### TiWC (P3m1): finding the pressure that gives a chosen maximum zone-centre phonon frequency without LO shift

For TiWC (P3m1) I wanted the pressure at which the maximum zone-centre phonon frequency without LO shift reaches 714.73 cm⁻¹, within 3.00 cm⁻¹. I searched for it with PBEsol calculations in GPAW 26.7.0. Runs can be done at 0, 2.5, 5 and 10 GPa and at no other setting.

My first run was at 5 GPa. It gave 706.23 cm⁻¹. The value is too low, and one run alone does not show the direction. A second run at 0 GPa gave 690.28 cm⁻¹. Following a straight line through the last two runs leads to about 7.7 GPa. The nearest available setting, 10 GPa, gave 721.20 cm⁻¹. No setting met the tolerance. The target of 714.73 cm⁻¹ lies between the results for 5 GPa and 10 GPa, which are neighbouring settings, but neither result is close enough. The closer of the two is 10 GPa, at 721.20 cm⁻¹. A straight line between the two results reaches the target at about 7.8 GPa.